# Search for the strain along [0001] under uniaxial stress that gives Si (P6_3/mmc) a target volume per atom

The question is at which strain along [0001] under uniaxial stress the volume per atom of Si (P6_3/mmc) reaches 20.354 Å³, within 0.020 Å³. Calculations with PBEsol in CP2K answer it. Runs are possible only at the following settings: 0, +0.8, +1.6 and +2.4 %.

Run 1: 0 %. Result: 20.245 Å³.

Status: the value is too low. Known relation: stretching a crystal usually gives it more volume. Next setting: +1.6 %. Result: 20.474 Å³.

By a straight line through the last two points, the target lies near +0.76 %. +0.8 % is the nearest setting available. It yields 20.359 Å³.

The target of 20.354 Å³ is met within the tolerance. The search stops here.